Determination of the biaxial strain in the (0001) plane that yields a target mean nearest-neighbour distance in Sc2Ta2Al3 (P6/mmm)

This section determines the biaxial strain in the (0001) plane at which the mean nearest-neighbour distance of Sc2Ta2Al3 (P6/mmm) equals 2.712 Å to within 0.002 Å, using PET-OMat-S calculations in UPET. Only the settings -1, -0.5, 0, +0.5 and +1 % are accessible to the calculations.

Starting at 0 %, the calculation returns 2.730 Å. The current value is too high. It is known that stretching a crystal usually moves its atoms apart. The search therefore moves to -0.5 %, which yields 2.720 Å. Linear estimation from the last two results places the target near -0.90 %. The closest setting available is -1 %, where the value is 2.711 Å. The result is within the tolerance, so the search is complete after three runs.

All runs discussed in this section are summarised in the table below, in the order of execution.

| strain (%) | mean nearest-neighbour distance (Å) |
|---|---|
| 0 | 2.730 |
| -0.5 | 2.720 |
| -1 | 2.711 |